# Choice of strain along [110] under uniaxial stress for a target transverse strain in CsPbBr3 (cubic perovskite)

We look for the strain along [110] under uniaxial stress at which CsPbBr3 (cubic perovskite) has a transverse strain of −1.068 %, within 0.100 %. The runs use r2SCAN in VASP 6.6.1. Runs can be carried out at -3, -1.5, +1.5 and +3 % and at no other setting.

Starting at −1.5 % gives 0.558 %. The current result is too high. It is known that a crystal that is stretched in one direction usually shrinks across it. The search therefore moves to +3 %, which yields −1.075 %. This meets the target −1.068 % within the tolerance. The search ends, having taken two runs. By interpolation between the runs, −1.068 % lies at about +2.98 %.